Searching among crystals of three elements for a crystal with a chosen minimum direct gap

This search looks among 12 crystals of three elements for a minimum direct gap of 1.80 eV within 0.10 eV. Each candidate is calculated in turn with LDA in Quantum ESPRESSO. Listed here is formation energy for the candidates, as found in earlier calculations.

```
candidate,structure,formation energy (eV/atom)
CaAu2Se4,I4_1/a,-0.613
Al5As4P,I-4,-0.494
ZrCO4,I4_1/amd,-2.679
AgBiF4,R-3m,-2.059
CsPbCl3,Pnma,-1.693
Al2AsP,I-42d,-0.534
Hf5SiN8,I-4,-1.715
LaYO3,P2_1/m,-3.832
TiGeO4,Cmmm,-2.733
ZnHgF4,Cmmm,-1.961
CdPbSe2,P-4m2,-0.336
TaAlO4,P-4m2,-3.124
```

Guiding the choice is a rule from earlier results for crystals of three elements: as formation energy rises, minimum direct gap mostly falls. The search begins with CaAu2Se4, which gives 0.42 eV. Too low. Next is Hf5SiN8, whose formation energy of -1.715 eV/atom is lower, with a result of 1.82 eV. Being within the tolerance, this crystal concludes the search.